### Which of the crystals that contain zirconium reaches the wanted elastic constant C11?

Which of 11 crystals that contain zirconium has an elastic constant C11 of 326.2 GPa, within 10.0 GPa? We calculate the elastic constant C11 one candidate at a time with MACE-MPA-0 in MACE.

The table shows the volume per atom of every candidate, taken from earlier calculations.

```
candidate	structure	volume per atom (Å³)
Eu2ZrTiO6	P4/mmm	13.6
ZrHgCO	P3m1	17.2
LiZr	CsCl type	18.8
ZrHfCN	P3m1	12.4
Zr3HfS8	R-3m	18.5
YZr2Ti	P3m1	23.6
Zr2HfCN2	I4/mmm	12.3
Zr6AlSnC2	Fm-3m	18.7
Mg4ZrSnO8	F-43m	11.8
ZrTiCrN3	P3m1	10.0
Zr2SiSnO8	I-4m2	12.6
```

The search relies on earlier results for crystals that contain zirconium, in which a larger volume per atom mostly comes with a lower elastic constant C11.

1. The search begins with ZrHgCO. Its elastic constant C11 is 122.7 GPa.
2. The last value lies below the target, so the next candidate needs a smaller volume per atom. We choose Zr2HfCN2 (12.3 Å³), which gives 492.8 GPa.
3. By linear estimate from the last two results, the target lies near a volume per atom of 14.5 Å³. The closest remaining candidate, Eu2ZrTiO6 at 13.6 Å³, gives 320.4 GPa.

This crystal meets the criterion, and the search closes.